Finding the strain along [11-20] under uniaxial stress that gives Ga2InN3 (P6_3mc) a target band gap

Calculations with PBEsol in Quantum ESPRESSO 7.5 are used to find out at which strain along [11-20] under uniaxial stress the band gap of Ga2InN3 (P6_3mc) equals 0.48 eV, to within 0.01 eV. The set of settings for which runs can be carried out is fixed to 0, +1, +2 and +3 %.

Starting at 0 %, the calculation returns 0.57 eV. With the first run at the edge of the available settings already too high, the search can only continue in one direction. It proceeds to +2 %, where the result is 0.51 eV. From the last two runs, a linear estimate puts the target at about +3.0 %. The run is made at +3 %, the nearest available setting, and gives 0.48 eV. The search is complete after three runs, because this value is within the tolerance.